At which share of S replaced by Se does the mean nearest-neighbour distance of ZrTiS4 (Cmmm) come to 2.4438 Å, within 0.0060 Å? We answer this with calculations using PBEsol in VASP. The settings available for the runs were 0, 25, 50, 75 and 100 %, and no others.

Starting with 50 %, we get 2.4841 Å. Since the value is too high and one run leaves the direction open, we add a run at 25 %, giving 2.4468 Å. The result is within the tolerance, so the search is complete after two runs in total.